One at a time, candidates from 9 crystals that contain gallium are calculated with LDA in SIESTA 5.4.2, until one shows an effective hole mass of 0.389 mₑ within 0.010 mₑ. All structures used here had previously been relaxed with r2SCAN+D3(BJ). Earlier calculations provide the band gap for all candidates, shown in the table.

```
candidate          band gap (eV)
Ga7InSe7S (P3m1)           0.740
GaInSeS (R3m)              0.671
Ga3InSe4 (Cm)              0.554
Ga6Te4SeS (Cm)             0.886
GaInS2 (P3m1)              0.922
Ga3In3Te2Se4 (Cm)          0.388
Ga3Te2S (C2/m)             0.908
Ga2InSe3 (Cm)              0.481
GaB7N8 (Imm2)              1.126
```

Among crystals that contain gallium, a larger band gap has mostly gone with a larger effective hole mass in earlier results, and the search uses this as a guide. The first candidate is Ga3Te2S, with an effective hole mass of 0.429 mₑ. The result is above the target. The next candidate, Ga6Te4SeS, has a smaller band gap of 0.886 eV and gives 0.393 mₑ. With this result the target is met, and the search among the crystals is complete.